We want to find, among 12 crystals of space group Imm2, a crystal with a band gap of 1.535 eV, allowing 0.100 eV either way. The band gap is calculated one candidate after another with PBE0 in VASP 6.6.1. We start from structures that had already been relaxed with PBE.

Before any calculation, the mean atomic mass of all candidates is known. It is listed below.

```
candidate      mean atomic mass (u)
Al3SbAs2                      58.76
Al3Ga2Sb4As                   78.24
ZrHfTi2O8                     41.12
Zr2HfNi3Sn3                   99.24
YScInN3                       48.45
Sc2GeTe2Se2                   82.24
AlGa4SbAs4                    72.73
Ga5Sb2As3                     81.69
HfTi3O8                       37.51
ZrHfTi2Pb4O12                 69.31
LiTiFeO4                      24.95
KNaLa2Ti4O12                  36.17
```

Earlier results for crystals of space group Imm2 show that mean atomic mass and band gap mostly move in opposite directions, so that a higher mean atomic mass tends to go with a smaller value of band gap. We use this to guide the choice among the candidates.

We start with KNaLa2Ti4O12, for which the calculation gives 4.337 eV. The value lies above the target, so the next candidate should have a higher mean atomic mass. We take Ga5Sb2As3, with 81.69 u, and obtain 1.011 eV. Joining the last two results by a straight line, we expect the target near a mean atomic mass of 74.52 u. The closest remaining candidate is AlGa4SbAs4, at 72.73 u, which yields 1.421 eV. From a linear estimate through the last two results, the target should lie at a mean atomic mass near 70.24 u. Of the candidates still open, ZrHfTi2Pb4O12 at 69.31 u is nearest. It gives 4.058 eV. We now check whether any candidate remains worth computing. The results collected so far, interpreted through the rule that guided the search, indicate that the wanted crystal has a mean atomic mass between 69.31 u and 72.73 u. Among the untried candidates there is none with a mean atomic mass in that range, so the search for 1.535 eV ends here after four runs. The closest value we reached was 1.421 eV, belonging to AlGa4SbAs4.